This section searches 13 crystals of three elements for one whose bulk modulus is 218 GPa, within 9 GPa. Each candidate is calculated in turn with MACE-MPA-0 in MACE 0.3.16. Earlier calculations give the following volume per atom for each of the candidates.

| candidate | volume per atom (Å³) |
|---|---|
| AlCd2Cu (Pm) | 18.61 |
| Si9Ge2Sn (P31m) | 22.03 |
| FeNiSi2 (Pmn2_1) | 11.80 |
| HfTiN (Pmn2_1) | 13.94 |
| Al2Os6C (P4/mmm) | 13.64 |
| Fe2Ni3Pt3 (Cmmm) | 13.20 |
| Hf3AlC2 (P6_3/mmc) | 15.28 |
| SnPb5Te6 (C2/m) | 34.97 |
| Zr4GaIn (P-6m2) | 21.25 |
| LaScO3 (P2_1/m) | 16.27 |
| MnPdSi (P-62m) | 13.98 |
| Hf5NbC6 (C2/m) | 12.35 |
| Ti2Co3Si4 (P-3m1) | 14.04 |

Since earlier results for crystals of three elements show that those with a larger volume per atom mostly have a lower bulk modulus, the volume per atom of each candidate offered a guide to where its bulk modulus would lie.

1. For the first candidate, Zr4GaIn, the calculated bulk modulus is 102 GPa.
2. The result lies below the target. The next candidate therefore has a smaller volume per atom: Hf5NbC6, at 12.35 Å³, which gives 293 GPa.
3. A straight line through the last two results puts the target at a volume per atom of about 15.84 Å³. Of the candidates left, LaScO3 comes nearest (16.27 Å³), and it gives 96 GPa.
4. According to a straight line through the last two results, a volume per atom of about 13.84 Å³ should meet the target. The closest of the remaining crystals is HfTiN, with 13.94 Å³, which gives 191 GPa.
5. The last two results, joined by a straight line, point to a volume per atom of about 13.28 Å³. Running Fe2Ni3Pt3 (13.20 Å³), the nearest remaining, gives 216 GPa.

This crystal is the one that was looked for, and the search ends after five runs.